The Fermi velocity of MoN (NiAs type) is to reach 6.368 ×10⁵ m/s, within 0.020 ×10⁵ m/s, by choice of the biaxial strain in the (10-10) plane. Runs use PBE in Quantum ESPRESSO. Calculations can be run at 0, +0.75, +1.5 and +2.25 % only.

A first run at 0 % yields 6.818 ×10⁵ m/s. The result of the first run, made at an end of the range, is too high. Only settings on one side are left, and +1.5 % comes next, giving 6.561 ×10⁵ m/s. By a straight line through the last two runs, the target lies near +2.63 %. At +2.25 %, the nearest available setting, the result is 6.381 ×10⁵ m/s. The result is within the tolerance, and the search stops.